## Candidate selection for a required volume per atom among crystals that contain silicon

The task is to find which of 9 crystals that contain silicon has a volume per atom of 19.06 Å³, to within 0.40 Å³. The volume per atom is calculated for one candidate at a time with r2SCAN in the unnamed plane-wave code. The following table gives the known mean atomic mass for every candidate.

```
candidate        structure  mean atomic mass (u)
SiGe4Sn3              Fmm2                  84.3
Ni3PtSi4                Pm                  60.4
Si3GeO8               P312                  23.7
Zr2SiGeO8            I-4m2                  34.3
Cu2HgSiSe2S2          Fmm2                  72.2
ZnAlGaSiAs4            I-4                  61.2
Si3N4               P6_3/m                  20.0
NbNiSi        half-Heusler                  59.9
Zr4WSi5               R-3m                  68.9
```

Past results for crystals that contain silicon suggest that a higher mean atomic mass mostly means a larger volume per atom, and this is used to guide the search.

SiGe4Sn3 was calculated first and gives 26.80 Å³. Being too high, this points towards a lower mean atomic mass. The candidate NbNiSi, with a mean atomic mass of 59.9 u, gives 14.96 Å³. From the last two results, a linear estimate puts the target at a mean atomic mass of roughly 68.3 u. Among those left, Zr4WSi5 is nearest with 68.9 u. It yielded 18.79 Å³. This crystal meets the requirement, and no further candidates need checking.